# Finding the strain along [001] under uniaxial stress at which WSi2 (I4/mmm) reaches a target uniaxial stress

I ask at which strain along [001] under uniaxial stress the uniaxial stress of WSi2 (I4/mmm) reaches -5.6 GPa, within 1.0 GPa, and answer this with PBEsol calculations in VASP 6.6.1. For this question I was limited to -2, -1, +1 and +2 %.

A first calculation at +1 % results in 5.0 GPa. At this point my result was too high. It is known that more stretching needs more tensile stress, so the next setting I chose was -2 %, and it yielded -11.4 GPa. The last two runs, joined by a straight line, put the target at roughly -0.9 %. At -1 %, the nearest available setting, I find -5.5 GPa. The result agrees with -5.6 GPa within the tolerance, which concluded the search. In total I made three runs.